**Search over strain along [010] under uniaxial stress for a target transverse strain of ZrPtSi2 (Pmc2_1)**

The aim is a transverse strain of -0.431 % for ZrPtSi2 (Pmc2_1), within 0.090 %, and the strain along [010] under uniaxial stress needed for it is determined by calculation (PBEsol, VASP). Calculations can be carried out only at the following settings: -2, -1, +1 and +2 %.

A first run was made at -1 %, giving 0.481 %. With the value so far being too high, the search is moved towards +2 %, because a crystal that is stretched in one direction usually shrinks across it. This run gives -0.860 %.

According to a straight line through the last two points, the target lies at about +1.0 %. A run at the nearest setting, +1 %, yielded -0.442 %. As the target is reached within the tolerance, the search is stopped. Three runs were made in all.